Calculations with r2SCAN in GPAW are used to find the biaxial strain in the (010) plane at which the density of AlCu (P-1) is 5.34 g/cm³, within 0.01 g/cm³. The available runs are restricted to 0, +0.8, +1.6 and +2.4 %, and no intermediate settings can be computed.

The first run, at 0 %, gives 5.46 g/cm³. The current value is too high. It is known that stretching a crystal usually lowers its density. The search therefore moves to +0.8 %, which yields 5.40 g/cm³. From a linear estimate based on the last two runs, the target lies at about +1.60 %. The next run is therefore made at +1.6 %, the nearest available setting, and gives 5.34 g/cm³. This value meets the target of 5.34 g/cm³ within the tolerance, and no further run is needed.

A complete record of the runs described above, in the order in which they were made, is given in the following table.

| strain (%) | density (g/cm³) |
|---|---|
| 0 | 5.46 |
| 0.8 | 5.40 |
| 1.6 | 5.34 |